Among 14 crystals that contain magnesium, one with an effective hole mass of 0.35 mₑ within 0.04 mₑ is sought. PBE calculations in CP2K, one candidate at a time. Each candidate's minimum direct gap is already known from earlier calculations:

```
candidate           structure  minimum direct gap (eV)
MgZn5S6                    Cm                    2.143
Mg6CdS7                  R-3m                    2.318
MgCd7Se8                 P3m1                    0.630
Na3YMgSe4               P-43m                    2.267
Mg4TeSeS2                Cmmm                    1.010
MgPb4Te2Se3               R3m                    0.547
Mg3P2                   P-3m1                    1.504
MgHfAl2O6                 R32                    3.840
MgF2                 fluorite                    6.545
MgZn4S5                   R3m                    2.105
MgTlH3       cubic perovskite                    3.248
Mg3Te2S                 I-4m2                    1.870
MgZrAl2O6                 R32                    3.808
MgZn2Se3                 P3m1                    1.371
```

Earlier results for crystals that contain magnesium show that a larger minimum direct gap mostly goes with a larger effective hole mass. This guides the choice of candidates. The first candidate, Mg6CdS7, gives 0.75 mₑ. The value is above the target, so the next candidate has a smaller minimum direct gap. This is Mg4TeSeS2 (1.010 eV), which gives 0.34 mₑ. This crystal is the one looked for, and the search ends here.